The question is which strain along [010] under uniaxial stress brings the volume per atom of In4SbAs2P (Amm2) to 29.654 Å³, within 0.020 Å³. Calculations with r2SCAN in the unnamed code answer it. Runs are possible only at -1.6, -0.8, 0, +0.8 and +1.6 %.

At 0 %, the first result is 29.454 Å³. The value so far is too low. It is known that stretching a crystal usually gives it more volume. This points to +0.8 %. The run there gave 29.557 Å³.

A straight line through the last two runs reaches the target near +1.55 %. The nearest available setting is +1.6 %. It gives 29.657 Å³. The result lies within the tolerance. No further runs are needed.